**Finding a crystal with the right ionisation energy among films that contain carbon**

Among 11 films that contain carbon, we are looking for one with an ionisation energy of 5.371 eV, within 0.200 eV. We compute the ionisation energy for one crystal after another, using PBE in GPAW 26.7.0. Here is the band gap for each candidate, known from earlier calculations:

| candidate | crystal structure | film | band gap (eV) |
|---|---|---|---|
| SnCO4(100) | I-4 | 9.7 Å | 2.038 |
| BaMgC2O6(11-20) | R-3m | 10.2 Å | 3.854 |
| SiGe2C(11-20) | P3m1 | 7.2 Å | 0.207 |
| Ge3C(11-20) | P6_3mc | 7.3 Å | 0.185 |
| K2Ge2CS(11-20) | P3m1 | 7.0 Å | 0.394 |
| Ca4TeCI2(010) | C2/m | 10.4 Å | 0.549 |
| SiC(110) | zinc blende | 4.6 Å, H-capped | 2.711 |
| AlAuC2N4(010) | C2/m | 6.3 Å | 3.444 |
| Si3C(11-20) | P3m1 | 3.4 Å | 0.163 |
| GePb2C(11-20) | R3m | 4.1 Å | 0.472 |
| Cs2PtC2(11-20) | P-3m1 | 8.6 Å | 0.481 |

For films that contain carbon, earlier results suggest that a larger band gap mostly goes with a higher ionisation energy. That tells us which candidate to try.

Starting with AlAuC2N4(010), the ionisation energy is 6.088 eV.

Too high. SiC(110), whose band gap is 2.711 eV, is smaller in band gap and gives 5.236 eV.

This result is close enough to 5.371 eV, which makes it the crystal we were after.